## Locating the number of layers at which ReSeS (R3m) attains a required density of states near the Fermi level

Using GPAW 26.7.0 with PBE+D3(BJ), we determined which number of layers brings the density of states near the Fermi level of ReSeS (R3m) to 0.693 states/eV per atom, allowing a deviation of 0.001 states/eV per atom. Runs are available at 1, 2, 3 and 5 layers and at no other settings.

The initial setting of 1 layer results in 0.570 states/eV per atom. An undershoot at the very first run, which used the outermost setting, leaves a single direction open. Moving one step in that direction, to 2 layers, gives 0.685 states/eV per atom. The last step went in the right direction but not far enough, so the next run was made further on, at 3 layers. It gives 0.691 states/eV per atom. The change is in the correct direction but too small. A run at 5 layers, further along, gives 0.693 states/eV per atom. This meets the target within the tolerance, and the search is therefore complete.